### Finding the biaxial strain in the (010) plane that sets the strain normal to the plane of Sr2ScNbO6 (Amm2)

For Sr2ScNbO6 (Amm2), the biaxial strain in the (010) plane is varied until the strain normal to the plane lies within 0.2 % of −1.0 %. The strain normal to the plane at each setting is calculated with WC in SIESTA. Runs are available only at -3, -1.5, +1.5 and +3 %.

Run 1 at −3 %: 2.2 %. The last result is too high. Given that a crystal that is stretched in a plane usually gets thinner across it, the search continues with −1.5 %. The result there is 1.0 %. From the last two runs, a straight line places the target at roughly +1.0 %, so the nearest available setting, +1.5 %, is run next and gives −0.9 %. The search is complete after three runs, since this value is within the tolerance.